Calculations with RPBE+D4 in the unnamed plane-wave code are used to establish the biaxial strain in the (001) plane that gives Ga3AlAs4 (P-43m) a minimum direct gap of 0.92 eV, to within 0.02 eV. The available settings are restricted to -1.2, 0, +1.2 and +2.4 %.

Starting at 0 %, the calculation yields 1.09 eV. Too high a value is obtained, and with one run alone the direction cannot be judged. A second run at +2.4 % gives 0.75 eV. A linear estimate from the last two results places the target near +1.2 %. The closest setting available is +1.2 %, which yields 0.92 eV. Agreement with the target within the tolerance is reached, and the search is closed, three runs having been made.